In this exercise, the biaxial strain in the (001) plane is varied until the density of HfSn3O8 (P2/m) equals 7.54 g/cm³ within 0.01 g/cm³. The values are calculated with PET-MAD-S 1.6 using UPET. The admissible settings for a run are -1.2, 0, +1.2 and +2.4 %. No other values can be treated.

The first run, at 0 %, gives 7.52 g/cm³.

Because stretching a crystal usually lowers its density, a result that is too low tells us on which side of the current setting to look. The next run uses -1.2 % and yields 7.58 g/cm³.

The search ends without a suitable setting. The results for -1.2 % and 0 %, which are adjacent settings, lie on either side of 7.54 g/cm³, yet neither is within the tolerance. Of the two, 0 % comes closest, giving 7.52 g/cm³. Interpolating linearly between them, one would reach the target at about -0.4 %.